### Finding a crystal with a chosen density among crystals of two elements

Among 11 crystals of two elements, the aim is to find one whose density is 5.007 g/cm³, within 0.300 g/cm³. Each candidate is calculated in turn with PBEsol using VASP.

The table below gives the mean atomic mass of every candidate, which is known in advance.

```
candidate            mean atomic mass (u)
InPd5 (P-62m)                       107.8
InBi (P2_1/m)                       161.9
NaI (CsCl type)                      74.9
Ag3Ru (Cmmm)                        106.2
BiH3 (ReO3 type)                     53.0
ZrHf (P-3m1)                        134.9
Ag2O (antifluorite)                  77.2
IrRu4 (Cm)                          119.3
CrRh3 (Cu3Au type)                   90.2
Al2Te3 (I4_1md)                      87.4
Ga3Rh (Cu3Au type)                   78.0
```

For crystals of two elements, earlier results suggest that the density is mostly higher where the mean atomic mass is higher. The choice of candidates follows this trend. The calculation for InPd5, the first candidate, gives 11.726 g/cm³. That is too high, so a crystal with a lower mean atomic mass comes next: BiH3, whose mean atomic mass is 53.0 u. It gives 4.906 g/cm³. With this result the target is met, and the search among the crystals is complete.